The task is to identify which of 14 crystals of space group C2/m reaches a minimum direct gap of 1.42 eV within 0.10 eV. Calculations with PBE in VASP treat one candidate at a time.

Earlier calculations give the mean nearest-neighbour distance of each candidate, listed in the following table.

\begin{tabular}{lr}
\hline
candidate & mean nearest-neighbour distance (Å) \\
\hline
Al4GaN5 & 2.035 \\
YScInN3 & 2.302 \\
BaTi2O5 & 1.989 \\
Sr2NbInN4 & 2.294 \\
Lu4ZrSe4O4 & 2.355 \\
TiO2 & 1.864 \\
Mg3SnPb2Se6 & 2.859 \\
Na2CO3 & 1.692 \\
Ba2TaBiO6 & 2.193 \\
TaNO & 1.958 \\
Ta2O5 & 1.888 \\
HfZnTl2S4 & 2.639 \\
AlGa2Cu3O6 & 1.905 \\
TlAu7O4 & 2.104 \\
\hline
\end{tabular}

For crystals of space group C2/m, earlier results indicate that the mean nearest-neighbour distance and the minimum direct gap mostly move in opposite directions: a larger mean nearest-neighbour distance tends to accompany a smaller value of minimum direct gap. The choice of candidates follows this.

For Mg3SnPb2Se6, the first candidate, the calculation gives 0.73 eV.

This result is too low, so the next candidate has a smaller mean nearest-neighbour distance: HfZnTl2S4, with 2.639 Å. It gives 1.38 eV.

This crystal matches the target 1.42 eV, so the search stops here after two runs.